Finding the pressure that gives Sr2ZrNbO6 (P4/mmm) a chosen lattice parameter a

The aim is to find the pressure at which Sr2ZrNbO6 (P4/mmm) has a lattice parameter a of 3.9978 Å, within 0.0040 Å. Each run is a PBEsol calculation in SIESTA. Only 0, 3, 6 and 12 GPa are possible as settings for the runs.

At 0 GPa, the first value is 4.0779 Å. So far the result is too high. It is known that pressure usually shortens the lattice parameters. This points to 3 GPa as the next setting, which gives 4.0554 Å.

A linear estimate from the last two runs points to about 10.7 GPa. The closest setting on offer is 12 GPa. It gives 3.9966 Å. This is within the tolerance, and the search ends after three runs.